The question is at which strain along [010] under uniaxial stress the density of Ta3SbO10 (Pm) reaches 6.784 g/cm³, within 0.007 g/cm³. Calculations with PBE in VASP 6.6.1 answer it. Only the settings 0, +0.75, +1.5 and +2.25 % are available for runs.

At 0 % the result is 6.921 g/cm³. The result up to now is too high. The relevant fact is that stretching a crystal usually lowers its density. This points toward +1.5 %. At +1.5 % the value is 6.829 g/cm³. The last two runs define a straight line. It meets the target at about +2.23 %. At +2.25 %, the nearest setting, the value is 6.784 g/cm³. This lies within the tolerance, and the search ends.